To identify a crystal with a volume per atom of 23.536 Å³ (tolerance 0.700 Å³) among 10 crystals that contain sodium, candidates were calculated sequentially with PET-OMAD-S in UPET.

The mean atomic mass of each candidate is already known and is listed below.

| candidate | structure | mean atomic mass (u) |
|---|---|---|
| Na2Mg2SeC | Pmm2 | 31 |
| Na3LiI4 | Pm-3m | 73 |
| Na4AsBr | I4/mmm | 41 |
| Na3LiCl4 | Pm-3m | 27 |
| K3NaMg4Sb4 | I4mm | 60 |
| NaLi2AgS2 | P-4m2 | 35 |
| Na2Zn2S3 | P2_1/c | 39 |
| NaLiH2 | P4/mmm | 8 |
| NaSbN2 | R-3m | 43 |
| Na8SeO3 | Pm-3m | 26 |

For crystals that contain sodium, earlier results indicate that a higher mean atomic mass mostly goes with a larger volume per atom. The next candidate is chosen on this basis.

First run: Na8SeO3, with a volume per atom of 17.038 Å³.

The result falls short of the target. The next candidate has a higher mean atomic mass: Na4AsBr (41 u), which gives 28.220 Å³.

The linear estimate is a mean atomic mass of about 35 u. Among the candidates not yet calculated, NaLi2AgS2 is closest with 35 u. It gives 18.115 Å³.

A straight line through the last two results puts the target at a mean atomic mass of about 38 u. Of the remaining candidates, Na2Zn2S3 comes nearest (39 u), and it gives 21.095 Å³.

The search terminates here, after four runs, with no crystal found. The current results, read against the search rule, indicate a mean atomic mass between 39 u and 41 u for the wanted crystal. No remaining candidate has a mean atomic mass within these limits. The closest computed value was 21.095 Å³, for Na2Zn2S3.